### Searching among films that contain scandium for a given minimum direct gap

The question is which of 11 films that contain scandium has a minimum direct gap of 2.12 eV to within 0.06 eV. The minimum direct gap is obtained candidate by candidate from PBEsol calculations in VASP 6.6.1.

The following table gives the mean nearest-neighbour distance of every candidate, as found in earlier calculations.

| candidate | crystal structure | film | mean nearest-neighbour distance (Å) |
|---|---|---|---|
| YSc4N5(100) | I4/m | 7.2 Å | 2.096 |
| ScCuS2(11-20) | P3m1 | 7.4 Å | 2.282 |
| ScZnAlO4(11-20) | R3m | 4.9 Å | 1.850 |
| ScAlN2(010) | C2/m | 6.0 Å | 1.940 |
| ScAl2GaO6(10-10) | P-3m1 | 5.4 Å | 1.854 |
| ScInN2(001) | I4_1/amd | 6.8 Å | 2.204 |
| ScGa2InN4(010) | – | 12 Å, Sc at the surface | 1.984 |
| ScGa2InO6(10-10) | P-3m1 | 5.7 Å | 1.943 |
| ScAlTeC(11-20) | R3m | 7.6 Å | 2.112 |
| ScAlMgO4(11-20) | R3m | 4.9 Å | 1.895 |
| ScZnInO4(11-20) | R3m | 6.8 Å | 1.976 |

Among films that contain scandium, a larger mean nearest-neighbour distance has mostly gone together with a smaller minimum direct gap in earlier results. This trend, which we apply only within films that contain scandium, guides our choice. YSc4N5(100) is calculated first, and its minimum direct gap is 1.00 eV. The value is too low. A smaller mean nearest-neighbour distance should help, so we take ScAlMgO4(11-20), whose mean nearest-neighbour distance is 1.895 Å, and obtain 3.42 eV. On a straight line through the last two points, the target corresponds to a mean nearest-neighbour distance of about 2.003 Å. We therefore take ScGa2InN4(010), whose mean nearest-neighbour distance of 1.984 Å is the closest left, and obtain 1.02 eV. A linear estimate based on the last two results gives a mean nearest-neighbour distance of about 1.943 Å, and ScGa2InO6(10-10), with 1.943 Å, is closest among the remaining candidates. Its result is 2.16 eV. This is the crystal we were looking for, so the search ends here after four runs.